For ThAl2 (P6/mmm), the task is to tune the strain along [0001] under uniaxial stress until the density is 6.791 g/cm³ to within 0.006 g/cm³. The calculations were done with r2SCAN in the unnamed code. Only -1.2, 0, +1.2 and +2.4 % are available as settings for the runs, so intermediate values can't be checked directly.

The first run, at 0 %, gives 6.752 g/cm³. The current value is too low, and stretching a crystal usually lowers its density. That makes -1.2 % the sensible next step. It gave 6.790 g/cm³. That's within the tolerance, so the search is done.